Finding the strain along [111] under uniaxial stress that gives TaC (rock salt) a chosen volume per atom

For TaC (rock salt), we look for the strain along [111] under uniaxial stress that gives a volume per atom of 11.038 Å³, to within 0.007 Å³. Each run is a PBEsol calculation in GPAW 26.7.0. Only the settings -1.5, -0.75, 0, +0.75 and +1.5 % are open to calculation, and no values in between can be tried.

Our first calculation is made at 0 %. It gives 10.965 Å³. So far the value is too low. Physics gives a clear hint here: stretching a crystal usually gives it more volume. Following that hint, we move to +1.5 % and obtain 11.035 Å³. That is close enough to the target of 11.038 Å³, so we stop.